Which biaxial strain in the (100) plane gives CdSiAs2 (I-42d) the volume per atom we want?

Calculations with mBEEF, run in VASP 6.6.1, are used here to find the biaxial strain in the (100) plane that brings the volume per atom of CdSiAs2 (I-42d) to 24.399 Å³ within 0.040 Å³. Runs are possible at -1, 0, +1 and +2 %, and at no other settings.

To begin with, a calculation at 0 % yields 23.930 Å³. The result so far is too low, and physics points the way: stretching a crystal usually gives it more volume. Moving accordingly to +1 % gives 24.179 Å³. Drawing a straight line through the last two results points to roughly +1.9 %. The closest setting on offer, +2 %, yields 24.425 Å³. That meets the target within the tolerance, so no further runs are needed.